Finding the strain along [010] under uniaxial stress that gives ZrHf2NbN4 (Cmmm) a chosen density

We look for the strain along [010] under uniaxial stress at which the density of ZrHf2NbN4 (Cmmm) reaches 10.758 g/cm³ within 0.010 g/cm³, and answer this with MACE-MPA-0 calculations in MACE 0.3.16. Calculations are possible at -2.4, -1.2, 0, +1.2 and +2.4 % and at no intermediate or further settings.

Our first run uses 0 % and returns 10.661 g/cm³.

The value so far is too low. Since stretching a crystal usually lowers its density, the next run moves to -2.4 %, which gives 10.788 g/cm³.

The target lies between the results at -2.4 % and 0 %, so we try -1.2 %, which lies between them, and obtain 10.726 g/cm³.

No available setting meets the target. The neighbours -2.4 % and -1.2 % bracket 10.758 g/cm³, yet both miss it by more than the tolerance. -2.4 % comes closest, at 10.788 g/cm³, and linear interpolation places the target near -1.8 %.